Candidates come from a set of 11 crystals of four elements, and PET-OMat-S calculations in UPET 0.3.1 give the maximum zone-centre phonon frequency without LO shift of each in turn until one reaches 557.2 cm⁻¹, within 20.0 cm⁻¹. Earlier calculations give the bulk modulus of each candidate, as listed below.

```json
[
  {"candidate": "HfTi2NbN4 (P2/m)", "bulk modulus (GPa)": 262.8},
  {"candidate": "V2NiPtSi2 (R3m)", "bulk modulus (GPa)": 157.9},
  {"candidate": "TiWSi2Ge2 (F222)", "bulk modulus (GPa)": 167.7},
  {"candidate": "Nb4V2C3N3 (P3m1)", "bulk modulus (GPa)": 269.1},
  {"candidate": "Cd3CoNi3Ag (P4mm)", "bulk modulus (GPa)": 93.3},
  {"candidate": "TiNbMn2O6 (R3)", "bulk modulus (GPa)": 148.3},
  {"candidate": "Co4Ni4Si3Ge (Pm)", "bulk modulus (GPa)": 199.9},
  {"candidate": "AlGa2In2P5 (I-4m2)", "bulk modulus (GPa)": 69.5},
  {"candidate": "KIn2AsC (P4mm)", "bulk modulus (GPa)": 28.0},
  {"candidate": "RbNdMgHg (F-43m)", "bulk modulus (GPa)": 21.9},
  {"candidate": "AlGaIn2Sb4 (Pm)", "bulk modulus (GPa)": 40.6}
]
```

The choice follows a trend in earlier results for crystals of four elements: where the bulk modulus is higher, the maximum zone-centre phonon frequency without LO shift is mostly higher as well. For the first candidate, Cd3CoNi3Ag, the calculation yields a maximum zone-centre phonon frequency without LO shift of 212.4 cm⁻¹. Too low, so we turn to Nb4V2C3N3, whose bulk modulus of 269.1 GPa is higher. It gives 654.1 cm⁻¹. Since the value is too high, the next choice is Co4Ni4Si3Ge, with a lower bulk modulus of 199.9 GPa. The calculation returns 391.6 cm⁻¹. A linear estimate from the last two results points to a bulk modulus near 243.6 GPa. The closest remaining candidate is HfTi2NbN4, at 262.8 GPa, and it yields 548.0 cm⁻¹. This crystal matches the target of 557.2 cm⁻¹, so no further candidate is needed.